Target: a mean nearest-neighbour distance of 2.6634 Å, within 0.0003 Å, for InAs (zinc blende). Setting varied: thickness of a film with (110) faces. Method: PET-OMat-S in UPET. Only the settings 4.4, 8.7, 13.1 and 17.5 Å can be computed.

Run one, at 4.4 Å: 2.6242 Å.
Since the first run sat at the edge of the available settings and fell short of the target, the search can move in one direction only. 8.7 Å comes next and yields 2.6632 Å.
The result lies close enough to 2.6634 Å, within the tolerance, and the search is complete.